My aim was a crystal with an effective electron mass of 1.9 mₑ, within 0.1 mₑ, chosen from 8 crystals that contain nitrogen. I calculated each candidate's effective electron mass in turn with PBE in VASP 6.6.1.

The table below lists the band gap for every candidate, taken from earlier calculations.

```
candidate    structure  band gap (eV)
Sc4In3N7           R3m          0.821
Y2Sc3GaN6           Cm          0.460
La4Te3N2          Pnnm          0.711
Ta3N5             Cmcm          1.217
Sc4AlGaN6         Pmmn          0.664
B2PN              Ima2          0.315
HfTiSi2N4O2         P1          2.473
AlIn4N5           R-3m          0.392
```

To pick the next candidate, I leaned on a pattern seen in earlier results for crystals that contain nitrogen: where the band gap is larger, the effective electron mass is mostly larger as well.

1. The first candidate is AlIn4N5, and its effective electron mass comes out as 0.1 mₑ.
2. The result is below the target, so I picked HfTiSi2N4O2, whose band gap is larger at 2.473 eV. It gives 1.9 mₑ.

That meets the target of 1.9 mₑ, so this crystal is the one.